We search 10 crystals that contain caesium for one with a bulk modulus of 31 GPa, within 1 GPa. Each candidate is calculated separately with PBE in Quantum ESPRESSO 7.5.

Earlier calculations provide the following values of formation energy for the candidates.

| candidate | formation energy (eV/atom) |
|---|---|
| Cs2Rb2PBr (R-3m) | −0.7352 |
| CsRbSr2Cl6 (Amm2) | −2.3480 |
| CsRbSnCl6 (F-43m) | −1.5529 |
| CsPbF3 (cubic perovskite) | −2.5238 |
| Cs3NbO8 (I-42m) | −1.4080 |
| Cs2Rb2PCl (R-3m) | −0.7655 |
| CsSrCl3 (Cmcm) | −2.3587 |
| Cs5ICl4 (P4/mmm) | −1.8356 |
| Cs2CdF4 (I4/mmm) | −2.5222 |
| CsRbSnBr6 (F-43m) | −1.3340 |

For crystals that contain caesium, those with a higher formation energy mostly have a lower bulk modulus. We use this to choose the next candidate.

1. The search begins with CsPbF3. The result is 39 GPa.
2. Too high. Next is Cs5ICl4, whose formation energy is higher, at −1.8356 eV/atom. The result is 9 GPa.
3. A straight line through the last two results puts the target at a formation energy of about −2.3403 eV/atom. Of the remaining crystals, CsRbSr2Cl6 comes nearest (−2.3480 eV/atom). It gives 17 GPa.
4. Too low. Next is Cs2CdF4, whose formation energy is lower, at −2.5222 eV/atom. The result is 31 GPa.

That matches 31 GPa. The search ends after four runs.